The aim was to find the number of layers at which the electron affinity of LiHO (P4/nmm) reached 1.163 eV within 0.006 eV. This was determined from PBE+D3(BJ) calculations in ABINIT 10.8.3. The grid of settings comprised 1, 2, 3 and 4 layers only.

The search began at 2 layers, where the value was 1.074 eV.

As the first result lay below the target and its dependence on the setting was not yet known, the next run was made at 1 layer. This gave 1.161 eV. This agreed with the target of 1.163 eV within the tolerance, and no more runs were needed after two runs.